## Matching a target density among crystals of 5 elements

Here we search 13 crystals of 5 elements for a density of 6.2 g/cm³, to within 0.3 g/cm³. Each candidate is calculated in turn with PBE, using the unnamed code. The mean atomic mass of each candidate is already known and is listed below.

```
candidate,structure,mean atomic mass (u)
KCdCO3F,P-6m2,32.93
Rb2AuPtC6N6,Fm-3m,44.94
H4C6NClO2,P1,11.25
Mg3Ga2GeSn2P8,P1,48.14
Ga3CuAg5AuSn2,P1,103.87
Mg2AlCoC6N6,Fm-3m,18.16
Ca2YFeC6N6,Fm-3m,23.81
NiPdIrWMo,P3m1,127.42
NaLaMnMoO6,P-1,40.88
YTl2OsC6N6,Fm-3m,52.75
Na2MnAlC6N6,Fm-3m,17.75
ZrZn6In3N5O5,P1,48.90
Rb2MgGaC6N6,Fm-3m,26.32
```

Previous results for crystals of 5 elements point to a simple pattern. Where the mean atomic mass is higher, the density is mostly higher as well, and the search follows that.

Candidate one is H4C6NClO2, and it gives 1.3 g/cm³. Too low, so the next pick has a higher mean atomic mass. That is YTl2OsC6N6, at 52.75 u, and it comes out at 4.1 g/cm³. That is too low, so a crystal with a higher mean atomic mass is next: Ga3CuAg5AuSn2, whose mean atomic mass is 103.87 u. It gives 9.2 g/cm³. The search ends without a match. Based on the results so far and the rule guiding the search, the wanted crystal should have a mean atomic mass between 52.75 u and 103.87 u, but none of the untried candidates falls in that range. The closest result was YTl2OsC6N6's, at 4.1 g/cm³. This took three runs in total.